# Which of the crystals of space group P4/mmm came closest to the wanted mean nearest-neighbour distance

Which of 12 crystals of space group P4/mmm had a mean nearest-neighbour distance of 2.7443 Å, within 0.0300 Å? To find out, we calculated the mean nearest-neighbour distance of one candidate at a time, using SevenNet-0 in SevenNet 0.13.0.

Before starting, we collected the known mean atomic mass of each candidate in a table.

```
candidate,mean atomic mass (u)
Ba2HfNbO6,64.21
Cs2IBr,118.16
NaNbSO2,35.99
Ba2YBiO6,66.85
Sr6TeCN2,69.33
LaAl2FeO6,34.47
SrZrSnPbO6,60.07
CrInCN,48.21
Ti2CN,30.44
CsLaGe2O6,51.31
HfVN2,64.36
Ga2Pt8Te,166.15
```

We used a trend seen in earlier results for crystals of space group P4/mmm: those with a higher mean atomic mass mostly had a larger mean nearest-neighbour distance. This guided which candidate we picked.

We began with Ba2YBiO6 and obtained a mean nearest-neighbour distance of 2.3324 Å. Since the value was too low, the next candidate needed a higher mean atomic mass. We took Cs2IBr (118.16 u), which gave 3.9090 Å. The last two results defined a straight line, which met the target at a mean atomic mass of about 80.26 u. We chose Sr6TeCN2 (69.33 u) as the closest match and obtained 2.7475 Å. Since this matched the target of 2.7443 Å closely enough, we had found the crystal we wanted.